Finding the pressure at which NaS (P6_3/mmc) reaches a wanted lattice parameter a

We look for the pressure at which NaS (P6_3/mmc) has a lattice parameter a of 4.347 Å (to within 0.010 Å), using optB88-vdW in CP2K. Runs can be performed at 0, 2, 4 and 6 GPa, but not at any intermediate setting.

At 0 GPa, the first result is 4.494 Å. So far the value is too high. We know that pressure usually shortens the lattice parameters, so the search continues with 2 GPa and obtains 4.414 Å. The last two runs suggest, on a straight line, a setting of about 3.7 GPa. We use 4 GPa and get 4.351 Å. This lies within the tolerance, which completes the search.